The question for this part of the work was which of 11 crystals of space group P-3m1 reaches an elastic constant C33 of 299.68 GPa, within 9.00 GPa. We answered it with MACE-MPA-0 calculations in MACE 0.3.16, one candidate after another.

The volume per atom of each candidate is known from earlier calculations and is listed in the table below.

| candidate | volume per atom (Å³) |
|---|---|
| Zr2TiS6 | 17.82 |
| CrAuS2 | 17.43 |
| NiCu3Pt2 | 13.38 |
| Mg3Te2Se | 24.63 |
| AlIr2Si2 | 15.10 |
| La3Sb2S | 31.70 |
| Sn6SeS5 | 25.56 |
| BaSr2Sn3O9 | 14.14 |
| Ti4In2BO | 15.25 |
| K2BaS2 | 33.29 |
| Fe3Co2Pt | 12.61 |

Within crystals of space group P-3m1, earlier results show the volume per atom and the elastic constant C33 moving in opposite directions for the most part, with a larger volume per atom mostly meaning a lower elastic constant C33, and this informed the order of the search.

A first calculation, for Fe3Co2Pt, yielded an elastic constant C33 of 395.94 GPa. That was higher than wanted, so the search continued with CrAuS2, which has a larger volume per atom at 17.43 Å³. Its result was 114.66 GPa. Following a straight line through the previous two results, we looked for a volume per atom near 14.26 Å³. The best match left was BaSr2Sn3O9, with 14.14 Å³, and it gave 240.92 GPa. The last two results, joined by a straight line, suggest a volume per atom of about 12.61 Å³. The nearest remaining candidate is NiCu3Pt2 (13.38 Å³), for which we found 270.14 GPa. Taken together, the results so far and the rule that guided the search place the wanted crystal at a volume per atom between 12.61 Å³ and 13.38 Å³, yet none of the untried candidates falls in that range, so the search ends here without a match. The closest result was that of NiCu3Pt2, at 270.14 GPa.